The task is to find which of 10 crystals that contain molybdenum has an elastic constant C11 of 670.35 GPa, within 20.00 GPa. The elastic constant C11 is calculated for one candidate at a time, with LDA in VASP 6.6.1.

Each candidate has already had its mean nearest-neighbour distance calculated, and these earlier results are summarised below.

| candidate | structure | mean nearest-neighbour distance (Å) |
|---|---|---|
| MnMo | CsCl type | 2.54 |
| MoAsBr | R3m | 2.54 |
| NiMo3 | Pm-3n | 2.47 |
| HfMoCN | P3m1 | 2.17 |
| TiNiWMo | F-43m | 2.63 |
| TiMo2 | CdI2 type | 2.66 |
| W3MoO12 | P4/mmm | 1.89 |
| ZrMoCN | P3m1 | 2.18 |
| WMo3N4 | P-6m2 | 2.14 |
| MoTeSe | P-6m2 | 2.61 |

Within crystals that contain molybdenum, those with a larger mean nearest-neighbour distance have in earlier results mostly shown a lower elastic constant C11, so the mean nearest-neighbour distance serves as a guide when choosing among the candidates.

The search starts with TiMo2, for which the result is 329.04 GPa. That is too low, so the next candidate should have a smaller mean nearest-neighbour distance: HfMoCN, with 2.17 Å, which gives 552.76 GPa. The linear estimate from the last two results is a mean nearest-neighbour distance of roughly 1.91 Å. Among those left, W3MoO12, at 1.89 Å, is nearest, and its calculation gives 659.03 GPa. This crystal satisfies the target of 670.35 GPa, which ends the search.